### Selecting from crystals that contain gallium a crystal of given band gap

Which of 15 crystals that contain gallium has a band gap of 0.948 eV, within 0.100 eV? Calculations with WC in SIESTA 5.4.2 answer this, one candidate at a time. All structures had first been relaxed with PBE, and the present calculations were carried out on these relaxed structures. Each candidate's mean atomic mass is known beforehand, as the following table shows.

| candidate | structure | mean atomic mass (u) |
|---|---|---|
| Ga2O3 | C2/m | 37.49 |
| LiLa2ZnGa2 | P-6m2 | 81.60 |
| GaAlSb2 | R3m | 85.06 |
| YSc3GaN5 | R3m | 36.35 |
| Mn3Ga | Pm-3n | 58.63 |
| AlGa5As2P4 | P3m1 | 54.11 |
| YAlGaN3 | P2_1 | 37.94 |
| Ga3Co | P4_2/mnm | 67.03 |
| AlGaIn2O6 | R3 | 42.23 |
| Al2GaInO6 | R3 | 33.45 |
| Cr3Ga | Pm-3n | 56.43 |
| Mn6GaPbC2 | P4/mmm | 63.06 |
| ScAl2GaO6 | R3 | 26.46 |
| Al2Ga3N5 | I-4m2 | 33.32 |
| Ba2NbGaO6 | Pmm2 | 53.33 |

Earlier results for crystals that contain gallium show that those with a higher mean atomic mass mostly have a smaller band gap. This guides the choice among the candidates.

A first calculation, for ScAl2GaO6, gives 4.327 eV.

To bring the result down, a crystal with a higher mean atomic mass is chosen, namely Ga3Co at 67.03 u, and it yields 0.000 eV.

Joining the last two results by a straight line suggests a mean atomic mass of about 58.14 u for the target. Among the crystals not yet calculated, Mn3Ga, with 58.63 u, lies nearest, and its result is 0.000 eV.

Being too low, this points towards a lower mean atomic mass. The candidate AlGaIn2O6, with a mean atomic mass of 42.23 u, gives 1.724 eV.

A straight line through the last two results puts the target at a mean atomic mass of about 49.61 u. Of the candidates left, Ba2NbGaO6 comes nearest, with 53.33 u, and it gives 0.949 eV.

With this value inside the tolerance, the crystal in question has been found.